Calculations with revTPSS in VASP are used to find at which biaxial strain in the (010) plane the band gap of Si6Ge3Sn3N16 (P1) comes to 2.817 eV, within 0.005 eV. Before these calculations, all structures had been relaxed with r2SCAN. Runs are possible only at -2.25, -1.5, -0.75 and 0 %.

A first calculation at 0 % yields 2.708 eV. The search started at an end of the range. That result is too low. The remaining settings all lie on one side. We run −0.75 % next and obtain 2.758 eV. Drawing a straight line through the last two results gives about −1.64 %. At −1.5 %, the nearest setting, the result is 2.794 eV. A linear estimate from the last two runs puts the target near −1.98 %. We run at −2.25 %, the closest setting, and get 2.815 eV. The result meets the target of 2.817 eV within the tolerance. The search ends after four runs.